**Locating a crystal with a set band gap among crystals that contain titanium**

Calculations with G0W0@HSE06 in VASP are made for one candidate at a time to find which of 14 crystals that contain titanium has a band gap of 6.6 eV to within 0.3 eV. All structures were first relaxed with HSE06 and then used as input. The mean atomic mass is already known for all candidates and is listed as follows.

| candidate | mean atomic mass (u) |
|---|---|
| Zr2TiGeO8 (Cmm2) | 36 |
| Ti2SnPbO6 (I4mm) | 52 |
| CaTiS3 (I4/mcm) | 37 |
| TiO2 (P6_3/mmc) | 27 |
| TiSiO4 (P6_3mc) | 23 |
| Ca2Ti2S3O3 (Fmm2) | 32 |
| Ti3SiO8 (P3m1) | 25 |
| TiSnO3 (P4mm) | 43 |
| Zr2HfTiO8 (Cmm2) | 45 |
| TiSi3O8 (P3m1) | 22 |
| La2MgTiO6 (R-3) | 45 |
| TiSiO4 (F-43m) | 23 |
| Zr2TiSiO8 (Cmm2) | 32 |
| TiPbS3 (P4mm) | 70 |

Earlier results for crystals that contain titanium show that those with a higher mean atomic mass mostly have a smaller band gap. This guides the choice of candidates.

Starting with TiSi3O8, the calculated band gap is 7.9 eV. This is too high, so a crystal with a higher mean atomic mass is next: TiO2, with 27 u. It gives 6.4 eV. That matches the target of 6.6 eV, so this crystal is the one sought. The search is complete after two runs.